The band gap of W2TeSe3 (single layer) was calculated with GPAW 26.7.0 at the PBE0@PBE level for several values of the strain along the line at right angles to a shortest lattice vector under uniaxial stress, until a value of 2.461 eV was reached within 0.009 eV. All calculations were performed on geometries previously relaxed with PBE. The available settings are restricted to 0, +0.75, +1.5 and +2.25 %.

A value of 2.528 eV resulted from the initial run at 0 %. The first run sat at the edge of the available settings and exceeded the target. The search therefore moved inward to +1.5 %, where the result was 2.444 eV. With the target between the values obtained at 0 % and +1.5 %, the setting +0.75 % was tried next, giving 2.489 eV. The target of 2.461 eV falls between the results obtained with +0.75 % and +1.5 %, which are neighbouring settings, yet neither result lies within the tolerance. The nearer value, 2.444 eV, corresponds to +1.5 %. An estimate of approximately +1.22 % is obtained by linear interpolation.